At which biaxial strain in the (001) plane does the band gap of Nb2O5 (Pmm2) reach 1.315 eV, within 0.009 eV? Calculations with PBE in VASP answer this. Runs are possible at 0, +1.5, +3 and +4.5 % and at no other setting.

We start at 0 %. The result is 1.366 eV. Next comes +1.5 %, which gives 1.310 eV. It is chosen because the first run, made at the extreme setting, gave a value that was too high, so only settings on the opposite side are left to try.

This is within the tolerance of the target, so the search ends here. If we interpolate between the runs, exactly 1.315 eV corresponds to about +1.37 %.